Using PET-OMAD-S in UPET, we calculate the Grüneisen parameter of one candidate after another from 15 crystals that contain boron until one comes within 0.04 of 1.58. For each candidate, the formation energy is already known from previous calculations. These values are collected below.

```json
[
  {"candidate": "Ta3B2", "structure": "P4/mbm", "formation energy (eV/atom)": -0.725},
  {"candidate": "TiNb2B6", "structure": "R-3m", "formation energy (eV/atom)": -0.911},
  {"candidate": "InBAsN", "structure": "R3m", "formation energy (eV/atom)": -0.135},
  {"candidate": "ScB2C2", "structure": "P4/mbm", "formation energy (eV/atom)": -0.415},
  {"candidate": "HfB", "structure": "rock salt", "formation energy (eV/atom)": -0.428},
  {"candidate": "B2PN", "structure": "P-4m2", "formation energy (eV/atom)": -0.382},
  {"candidate": "AlB2SbP2", "structure": "P3m1", "formation energy (eV/atom)": -0.007},
  {"candidate": "LaB2C2", "structure": "P4/mbm", "formation energy (eV/atom)": -0.347},
  {"candidate": "B3PN2", "structure": "Imm2", "formation energy (eV/atom)": -0.634},
  {"candidate": "BP", "structure": "zinc blende", "formation energy (eV/atom)": -0.443},
  {"candidate": "Al2BAs3", "structure": "P3m1", "formation energy (eV/atom)": -0.099},
  {"candidate": "YB2C2", "structure": "P4/mbm", "formation energy (eV/atom)": -0.502},
  {"candidate": "TiTa2B6", "structure": "R-3m", "formation energy (eV/atom)": -0.885},
  {"candidate": "GaBP2", "structure": "P3m1", "formation energy (eV/atom)": -0.164},
  {"candidate": "AlB2AsP2", "structure": "I-4m2", "formation energy (eV/atom)": -0.182}
]
```

Earlier results for crystals that contain boron show that those with a higher formation energy mostly have a smaller Grüneisen parameter. This guides the choice of the next candidate.

We start with YB2C2. Its Grüneisen parameter is 1.39. As the result lies below the target, the next choice is B3PN2, with a lower formation energy of -0.634 eV/atom. It gives 0.75. Contrary to the rule of thumb, B3PN2 takes us further from the target. Clearly formation energy is not the only factor, and we continue. Since the value falls short of the target, the next candidate should have a lower formation energy. This is TiNb2B6, at -0.911 eV/atom, which yields 1.64. Assuming a straight line through the last two results gives an estimated formation energy of -0.892 eV/atom. Of the candidates still open, TiTa2B6, with -0.885 eV/atom, is closest. It gives 1.70. With TiTa2B6 the value moved in the wrong direction, which shows that formation energy does not decide everything. The search continues. Since the value exceeds the target, the next candidate should have a higher formation energy. This is Ta3B2, at -0.725 eV/atom, which yields 1.59. Since this agrees with 1.58, the crystal sought has been found, after five runs.